**Search over pressure for the mean nearest-neighbour distance of NbSiAs (P4/nmm)**

For NbSiAs (P4/nmm), the pressure giving a mean nearest-neighbour distance of 2.585 Å, within 0.001 Å, was sought. The runs used PBEsol in VASP 6.6.1. Runs were available for 0, 2, 4 and 6 GPa, and only for these.

The search began at 0 GPa, which gave 2.595 Å.
The value so far was too high. Because pressure usually brings the atoms closer together, the next run used 4 GPa, which gave 2.576 Å.
From the last two runs, a linear estimate placed the target near 2.1 GPa. Since 2 GPa was the closest available setting, it was used, giving 2.585 Å.
This lay close enough to 2.585 Å, and the search was ended after three runs.

Every run mentioned above appears in the table that follows, ordered as it was carried out.

| pressure (GPa) | mean nearest-neighbour distance (Å) |
|---|---|
| 0 | 2.595 |
| 4 | 2.576 |
| 2 | 2.585 |